Question: at which biaxial strain in the (010) plane does the density of AlGaPN (Pmm2) reach 3.77 g/cm³, within 0.01 g/cm³? Calculations with PBE in Quantum ESPRESSO answer it. Runs are possible only at -1, -0.5, 0, +0.5 and +1 %.

The first run, at +1 %, gives 3.74 g/cm³. The current result is too low. This points to 0 %, because stretching a crystal usually lowers its density, and the run at 0 % gives 3.79 g/cm³. A straight line through the last two runs reaches the target at about +0.40 %. The nearest available setting, +0.5 %, gives 3.77 g/cm³. The result is within tolerance, which ends the search after three runs.